The mean nearest-neighbour distance of ZnCdO2 (P4/mmm) as a function of biaxial strain in the (100) plane

We search for the biaxial strain in the (100) plane that brings the mean nearest-neighbour distance of ZnCdO2 (P4/mmm) to 2.2879 Å within 0.0007 Å, using MACE-MPA-0 in MACE 0.3.16. Runs are available at 0, +1.2, +2.4 and +3.6 % and at no other setting.

We start at +3.6 % and obtain 2.3017 Å.

With the value too high, the study turns to the side that the physics favours, because stretching a crystal usually moves its atoms apart. It runs +1.2 % and obtains 2.2965 Å.

Since the last step goes the right way but stops short, we move on to 0 % and get 2.2876 Å.

That meets the target of 2.2879 Å within the tolerance, and the search stops after three runs.